**Minimum direct gap of H4CN2O (P2_12_12) as a function of pressure**

This section searches for the pressure that gives H4CN2O (P2_12_12) a minimum direct gap of 5.070 eV, with a tolerance of 0.010 eV. All runs use rVV10, as implemented in VASP 6.6.1. Calculations are available only at 0, 0.5, 1 and 2 GPa.

A first calculation at 0.5 GPa gives 5.247 eV.

This exceeds the target. A second run at 0 GPa is needed to find the direction, and it gives 5.077 eV.

The result lies within the tolerance, so the search stops here.